Which biaxial strain in the (0001) plane sets the volume per atom of Zr5C2N3 (R-3m) to a given value

The aim is the biaxial strain in the (0001) plane at which Zr5C2N3 (R-3m) has a volume per atom of 12.576 Å³ (tolerance 0.040 Å³). Runs were done with PBEsol in Quantum ESPRESSO 7.5. The setting can only take the values -2.4, -1.2, 0, +1.2 and +2.4 %.

Starting at -2.4 % gives 11.808 Å³. The value so far is too low. Since stretching a crystal usually gives it more volume, the next setting to try is 0 %, which gives 12.197 Å³. From a linear estimate the target lies at about +2.3 %, so next is +2.4 %, the closest available. It gives 12.597 Å³. That is close enough to 12.576 Å³ to be within the tolerance, so no further runs are needed.